Question: which of 11 crystals of space group C222 reaches a formation energy of -3.63 eV/atom, within 0.10 eV/atom? Candidates are taken one by one and calculated with vdW-DF-cx in SIESTA. Here are the volumes per atom of all candidates, taken from earlier calculations.

| candidate | volume per atom (Å³) |
|---|---|
| Ti2GeO6 | 18.65 |
| CoCuSn8 | 23.31 |
| NiCuSn8 | 23.55 |
| NiAuSn8 | 24.36 |
| TiGe2O6 | 17.64 |
| CoAuSn8 | 24.08 |
| NiAgSn8 | 24.48 |
| CoAgSn8 | 24.25 |
| NiPdSn8 | 23.70 |
| Zr2HfTiO8 | 13.54 |
| CoNiSn8 | 22.64 |

To choose among the candidates, we use what earlier results show for crystals of space group C222: a larger volume per atom mostly comes with a higher formation energy.

Candidate 1 is CoCuSn8. The calculation gives -0.01 eV/atom.

The result is too high. We move to a crystal with a smaller volume per atom, Zr2HfTiO8 (13.54 Å³), which gives -3.61 eV/atom.

That matches the target -3.63 eV/atom within the tolerance, and the search ends after two runs.